Screening crystals that contain aluminium for a chosen Young's modulus

The question is which of 12 crystals that contain aluminium has a Young's modulus of 191.6 GPa, within 6.0 GPa. The Young's modulus is calculated for one candidate at a time with PET-OMat-S in UPET 0.3.1.

The table below lists the volume per atom for each candidate, taken from earlier calculations.

| candidate | structure | volume per atom (Å³) |
|---|---|---|
| Al3CuPtRh3 | P4mm | 13.60 |
| Al8BiAs7 | Pmm2 | 24.62 |
| Al3BN4 | P-43m | 9.40 |
| Sr6AlGaN6 | P-6 | 19.58 |
| Al3As2P | Cm | 22.61 |
| YAl8Ru4 | I4/mmm | 15.98 |
| Al3CoNi2 | P2/m | 11.91 |
| Al5Ni2CuRu2 | P2/m | 12.90 |
| AlGa2Sb2P | I-4m2 | 26.88 |
| AlInAsP | P3m1 | 24.92 |
| Al4GaInAs6 | P3m1 | 24.53 |
| HfNbAlC | P-3m1 | 15.75 |

Since earlier results for crystals that contain aluminium show that a larger volume per atom mostly comes with a lower Young's modulus, that relation is used to decide which candidate to try.

HfNbAlC was calculated first and gives a Young's modulus of 245.1 GPa.

The result is too high, so a crystal whose volume per atom is larger comes next. That is Sr6AlGaN6 (19.58 Å³), which gives 89.6 GPa.

A linear estimate from the last two results points to a volume per atom of roughly 17.07 Å³. The nearest remaining crystal is YAl8Ru4 (15.98 Å³), and its result is 174.8 GPa.

Unfortunately this one ends without a hit. Every result so far, read together with the rule that steered the search, points to a volume per atom between 15.75 Å³ and 15.98 Å³, and none of the candidates we haven't tried yet lies in that range. For the record, YAl8Ru4 came closest to 191.6 GPa with 174.8 GPa.